At which strain along [0001] under uniaxial stress does the volume per atom of Ti2VCN2 (P-3m1) reach 9.38 Å³, within 0.01 Å³? Calculations with PET-MAD-S 1.6 in UPET 0.3.1 answer this. Runs are possible only at -1.6, -0.8, 0, +0.8 and +1.6 %.

A first calculation at 0 % returns 9.44 Å³.

The value so far is too high. Since stretching a crystal usually gives it more volume, the next run moves to -1.6 %, which gives 9.38 Å³. This falls within the tolerance, so the search for 9.38 Å³ ends with two runs.